Which of 15 crystals that contain gallium has a band gap of 0.72 eV, within 0.10 eV? We calculate the band gap with LDA in SIESTA, one candidate at a time. We use crystal structures that PBE relaxed beforehand. Each candidate comes with a known mean atomic mass, as listed below:

| candidate | mean atomic mass (u) |
|---|---|
| Sc3Ga2N5 (C2/m) | 34.4 |
| AlGa3O6 (R3) | 33.2 |
| GaSb (zinc blende) | 95.7 |
| Al2GaSb2N (Imm2) | 63.5 |
| Al5GaAs2P4 (Cm) | 39.9 |
| MgGaInO4 (R3m) | 39.0 |
| AlGaBiP (Pmm2) | 84.2 |
| GaSn (NiAs type) | 94.2 |
| GaIn2Sb3 (I-4m2) | 110.8 |
| ScAlGa6O12 (P1) | 34.1 |
| Sc5GaN6 (P2/m) | 31.5 |
| GaIn5N6 (Cm) | 60.7 |
| Al2GaAsP2 (P3m1) | 43.4 |
| ScGaO3 (R3c) | 32.5 |
| AlGaIn2P4 (R3m) | 56.3 |

The choice follows a trend from earlier results for crystals that contain gallium: those with a higher mean atomic mass mostly have a smaller band gap. A first calculation for GaSn yields 0.00 eV. The result lies below the target. We therefore turn to AlGaBiP, whose mean atomic mass of 84.2 u is lower, and obtain 0.00 eV. The value falls short, so the search moves to a lower mean atomic mass. Al2GaSb2N, at 63.5 u, returns 0.00 eV. A lower mean atomic mass should raise the value, so we try Al2GaAsP2 (43.4 u) and find 1.16 eV. A linear estimate gives a mean atomic mass of about 51.0 u. AlGaIn2P4 comes nearest among the remaining candidates, with 56.3 u, and its result is 0.69 eV. So the search ends here, with the crystal it looks for.